Using r2SCAN in VASP, we calculate the effective electron mass of 8 crystals that contain bromine one by one until one reaches 0.353 mₑ within 0.009 mₑ.

The table below lists the band gap of every candidate from earlier calculations.

```
candidate      structure  band gap (eV)
Pb2CBr2O3         P4/mbm          3.242
NaCu2Br3            Cmcm          1.887
Mg4AsBr3Cl2        P-62m          2.656
KAs4BrO6          P6/mmm          3.531
Cs2SnPbBr4Cl2     I4/mmm          1.329
LiBrO3               R3m          4.184
Cs2AgAuBr2Cl4       Fmmm          0.611
BiSeBr              Pnma          1.944
```

Among crystals that contain bromine, a larger band gap mostly goes with a larger effective electron mass, according to earlier results. The search uses this to pick the next candidate. The first candidate is LiBrO3, and its effective electron mass comes out as 0.802 mₑ. Since the value lies above the target, we choose a smaller band gap and calculate Cs2SnPbBr4Cl2 (1.329 eV), which gives 0.190 mₑ. A linear estimate from the last two results suggests a band gap of about 2.089 eV. Among those left, BiSeBr is nearest, at 1.944 eV. Its result is 0.348 mₑ. This crystal meets 0.353 mₑ, and the search concludes.